Search across films that contain sulfur for a given net spin moment per atom

Target: a net spin moment per atom of 0.40 μB, within 0.10 μB, among 11 films that contain sulfur. Candidates are calculated sequentially with PBE in VASP.

Earlier calculations give the following values of mean nearest-neighbour distance for the candidates.

```
candidate	crystal structure	film	mean nearest-neighbour distance (Å)
MnCdS2(11-20)	R3m	4.1 Å	2.374
HoS(110)	rock salt	3.9 Å	2.662
NdS(001)	rock salt	5.8 Å	2.855
Eu2TeS(110)	P4/mmm	6.2 Å	2.956
YFeAsS(100)	P4/nmm	8.9 Å	2.471
NaNdS2(11-20)	R-3m	4.1 Å	2.659
EuS(001)	rock salt	5.8 Å	2.869
LiDyS2(11-20)	R-3m	3.9 Å	2.421
VNi2S2(10-11)	–	8 Å, V at the surface	2.241
GdAgS2(11-20)	R3m	4.4 Å	2.495
KNi2S2(101)	I4/mmm	11.0 Å	2.416
```

Earlier results for films that contain sulfur show that those with a larger mean nearest-neighbour distance mostly have a larger net spin moment per atom, and this guides the choice of the next candidate. For the first candidate, LiDyS2(11-20), the result is 1.25 μB. The result lies above the target. We therefore move to a smaller mean nearest-neighbour distance and try VNi2S2(10-11) (2.241 Å), which gives 0.35 μB. With this result inside the tolerance, the crystal sought has been found.